## Finding the pressure that gives WMo3S8 (Pmm2) the wanted volume per atom

The goal is a volume per atom of 16.061 Å³ for WMo3S8 (Pmm2), with a tolerance of 0.040 Å³, and the setting we vary is the pressure. Each run is a PET-OMAD-S+D3(BJ) calculation in UPET 0.3.1. We can only run the calculation at a fixed set of settings, namely 0, 1.5, 3 and 4.5 GPa.

The first run, at 0 GPa, gives 16.343 Å³.

The value so far is too high. We know that pressure lowers the volume per atom, so the next setting should lie on the side that corrects this. That points to 3 GPa, which gives 15.758 Å³.

If we draw a straight line through the last two runs, it reaches the target at about 1.4 GPa. The nearest setting we can use is 1.5 GPa, and that gives 16.035 Å³.

That meets the target of 16.061 Å³ within the tolerance. The search took three runs in total.